### Finding the biaxial strain in the (0001) plane that gives ZnBeTeSe (R3m) a target elastic constant C33

At what biaxial strain in the (0001) plane does ZnBeTeSe (R3m) reach an elastic constant C33 of 145 GPa, to within 1 GPa? Calculations with PBEsol in Quantum ESPRESSO can settle this. For this one, runs can be done at -3, -2, -1 and 0 % and nowhere in between.

A first calculation at 0 % comes out at 128 GPa.

Since the opening run sat at an extreme of the available settings and fell short, there is only one direction left to go. The next choice is therefore -1 %, which gives 133 GPa.

A straight line through the last two runs reaches the target at about -3.4 %. The nearest available setting is -3 %, which gives 144 GPa.

That is within the tolerance, so the search stops here.